## Ionisation energy across films that contain magnesium: a screening study

Using PBE in GPAW, candidates from 12 films that contain magnesium are calculated one after another to find an ionisation energy of 4.326 eV, within 0.100 eV.

The table below lists the band gap for each candidate, taken from earlier calculations.

| candidate | crystal structure | film | band gap (eV) |
|---|---|---|---|
| MgF2(001) | Pa-3 | 7.5 Å | 5.40 |
| MgCdSeS(11-20) | P3m1 | 4.2 Å | 2.71 |
| CaMgF4(010) | Cmmm | 14.3 Å | 5.80 |
| CsMgICl2(11-20) | – | 7 Å, I at the surface | 3.46 |
| MgH2(001) | rutile | 6.0 Å | 3.59 |
| MgO(11-20) | P6_3/mmc | 3.5 Å | 3.06 |
| Mg2ZnO3(100) | C2/m | 19.2 Å | 2.49 |
| MgHf2IN3(110) | P4/mmm | 4.5 Å | 1.26 |
| Mg2Cd3Te4Se(010) | Cm | 9.2 Å | 1.80 |
| MgZn3Se2S2(11-20) | P3m1 | 10.0 Å | 2.17 |
| MgS(10-10) | P6_3mc | 7.0 Å | 2.79 |
| MgCdO2(110) | P4/mmm | 9.2 Å | 0.46 |

The choice draws on earlier results for films that contain magnesium: those with a larger band gap mostly show a higher ionisation energy.

1. The search opens with Mg2ZnO3(100), which gives 5.161 eV.
2. This is too high, so a crystal with a smaller band gap is next: MgHf2IN3(110), with 1.26 eV. It gives 4.824 eV.
3. Too high. Next comes MgCdO2(110), whose band gap is smaller, at 0.46 eV, and its result is 4.290 eV.

Its value matches the target of 4.326 eV within the tolerance, so the search ends here.